This search covers 13 crystals of space group P4/mmm that contain oxygen. The target is a band gap of 2.0 eV, with a tolerance of 0.1 eV, and I calculate the candidates singly with PBE in the unnamed code.

Before choosing, I collected the formation energy of each candidate from earlier calculations, as shown in the following table.

```
candidate,formation energy (eV/atom)
Ba2SrZr3O9,-3.270
Ba3TaPb2O9,-2.151
Ba2HfNbO6,-3.062
Sr2ZrHfO6,-3.266
Ti2SnPbO6,-2.226
CaTi2PbO6,-2.677
Na2Si2O5,-2.165
Sr2HfNbO6,-3.026
Ca4Sc2Mn2O11,-2.599
SrGe2PbO6,-1.717
KScTi2O6,-2.778
NaLaTi2O6,-3.031
Ba3TaRu2O9,-2.199
```

Earlier results for crystals of space group P4/mmm that contain oxygen indicate that the band gap tends to be smaller when the formation energy is higher, so I chose candidates with this in mind.

Starting with Ba3TaRu2O9, I get 0.0 eV for the band gap. The value is below the target. I therefore chose Sr2HfNbO6, with its lower formation energy of -3.026 eV/atom, and got 0.0 eV. The value is too low. So the next pick is Ba2SrZr3O9, whose formation energy is lower, at -3.270 eV/atom. It gives 3.2 eV. A straight line through the last two results puts the target at a formation energy of about -3.179 eV/atom. Of the remaining candidates, Sr2ZrHfO6 comes nearest (-3.266 eV/atom), and it gives 3.5 eV. Against the rule of thumb, Sr2ZrHfO6 took the result further from the target. The formation energy is clearly not the only factor, and the search goes on. Since the result is too high, I moved to NaLaTi2O6, whose formation energy is higher at -3.031 eV/atom. The result is 2.0 eV. This crystal meets the target of 2.0 eV, and I stopped the search here.